The aim is to find the biaxial strain in the (001) plane at which the strain normal to the plane of LaTaPb2O6 (C2/m) reaches −1.68 %, within 0.30 %. Calculations with MACE-MPA-0 in MACE are used to answer this. Calculations are available only at -2.4, -1.2, +1.2 and +2.4 %, so the question can be answered only for these settings.

A first calculation is made at −2.4 % and gives 3.34 %. Given that a crystal that is stretched in a plane usually gets thinner across it, and that the present value is too high, the setting −1.2 % follows. Its result is 1.74 %.

A straight line through the last two runs reaches the target at about +1.4 %. The nearest available setting is +1.2 %, which gives −1.85 %. That value is acceptable, and the search is complete.

In order of execution, the runs are summarized in the table below.

<table>
<tr><th>strain (%)</th><th>normal strain (%)</th></tr>
<tr><td>−2.4</td><td>3.34</td></tr>
<tr><td>−1.2</td><td>1.74</td></tr>
<tr><td>1.2</td><td>−1.85</td></tr>
</table>